The objective is to find, among 12 crystals that contain sulfur, a crystal whose minimum direct gap is 0.476 eV within 0.040 eV. Each candidate is calculated separately with PW91 in Quantum ESPRESSO 7.5. Prior to these calculations, all structures were relaxed with PBE. Known values of the mean atomic mass for the candidates are as follows.

| candidate | structure | mean atomic mass (u) |
|---|---|---|
| PbS | rock salt | 119.6 |
| Zn5Cd5Se8S2 | Cm | 79.2 |
| Cd5TeSe2S2 | I-4m2 | 91.2 |
| Cd6Te5S | Cm | 112.0 |
| Zn3TeS2 | I-4m2 | 64.6 |
| BaLa3Sb3S | P-6m2 | 118.9 |
| AlAgSeS | Cc | 61.5 |
| GaCuS2 | I-42d | 49.3 |
| Mg3TeSeS | P3m1 | 51.9 |
| ZnS | R3m | 48.7 |
| Rh2S3 | R-3c | 60.4 |
| ZnHgS2 | P3m1 | 82.5 |

Within crystals that contain sulfur, earlier results show a smaller minimum direct gap for most of those with a higher mean atomic mass. This serves as a guide in choosing among the candidates.

1. A first calculation, for ZnS, gives 1.990 eV.
2. The result lies above the target, so BaLa3Sb3S is taken next because of its higher mean atomic mass of 118.9 u. It gives 1.113 eV.
3. With the result too high, a candidate with a higher mean atomic mass is selected, namely PbS at 119.6 u. It yields 0.479 eV.

The search is therefore complete, with this crystal as the result after three runs.